A screen of crystals that contain aluminium for a target minimum direct gap

Using rSCAN in VASP, we went through 16 crystals that contain aluminium one candidate at a time, looking for one with a minimum direct gap of 1.3 eV, within 0.2 eV. Structural relaxation was carried out separately, with PBEsol, ahead of these calculations.

The mean atomic mass of each candidate is already available, as the following table shows.

| candidate | mean atomic mass (u) |
|---|---|
| Al5As2P3 (Imm2) | 38 |
| K4TaAlCl12 (R-3m) | 44 |
| La5AlO9 (R3) | 58 |
| Al3Ga3InN7 (Cm) | 36 |
| AlGa5Sb6 (Cm) | 92 |
| AlAs (wurtzite) | 51 |
| YScAl2O6 (P-3m1) | 28 |
| ScAlGaInO6 (R3) | 35 |
| NbAlF8 (Amm2) | 27 |
| YSc3AlN5 (I4mm) | 32 |
| ScAlIn2O6 (P-6m2) | 40 |
| Al2Ga5InAs8 (Cm) | 70 |
| InAlN2 (R3m) | 42 |
| YSc2Al3N6 (C2) | 29 |
| Al3SbP2 (P3m1) | 44 |
| Al3Ga4As7 (R3m) | 63 |

For crystals that contain aluminium, earlier results indicate that the minimum direct gap is mostly smaller where the mean atomic mass is higher. We rely on this when choosing candidates.

The first candidate is Al2Ga5InAs8, with a minimum direct gap of 0.8 eV.

Since the value is too low, the next candidate should have a lower mean atomic mass. We chose Al3Ga4As7, with 63 u, and found 1.3 eV.

The result falls within the tolerance, so this is the crystal the search was after.